# Finding the pressure that gives Ni3Pt (Cu3Au type) the wanted density

At which pressure does the density of Ni3Pt (Cu3Au type) reach 13.211 g/cm³, within 0.020 g/cm³? I ran PET-OMat-S calculations in UPET to find out. The settings we could run are 0, 2, 4, 6 and 8 GPa. Nothing in between was computed.

The first calculation, at 0 GPa, gives 12.723 g/cm³. Pressure raises the density. Given that the value is too low, 2 GPa is the sensible next setting, and it gives 12.848 g/cm³. A linear estimate gives about 7.8 GPa. The closest available setting is 8 GPa, with 13.199 g/cm³. That meets the target of 13.211 g/cm³ within the tolerance. The search is finished.